## Choosing the strain along [001] under uniaxial stress for a target effective hole mass in GeSe (Pnma)

We want to know at what strain along [001] under uniaxial stress the effective hole mass of GeSe (Pnma) comes to 0.28 mₑ, give or take 0.01 mₑ. To find out, we run rev-vdW-DF2 in VASP. The settings we are able to run are -4.5, -3, -1.5 and 0 %, and no others.

The first run, at 0 %, gives 0.36 mₑ. The first run, at the outermost setting, gave a value that is too high. With that, the search can only move in one direction. Next comes -1.5 %, with a result of 0.32 mₑ.

The linear estimate from the last two runs is about -3.0 %. At -3 %, the nearest available setting, we get 0.28 mₑ. This is within the tolerance of the target, so the search stops here.